The aim is to find the biaxial strain in the (0001) plane at which Ga2SiTe (P3m1) has a mean nearest-neighbour distance of 2.4693 Å within 0.0020 Å, using PBE+D3(BJ) calculations in VASP 6.6.1. Runs are available only at -1, 0, +1 and +2 %.

At 0 %, the starting point, the result is 2.4824 Å.

Because stretching a crystal usually moves its atoms apart, a value that is too high calls for a move toward -1 %. That run gives 2.4700 Å.

The search is complete after two runs, since this value is within the tolerance.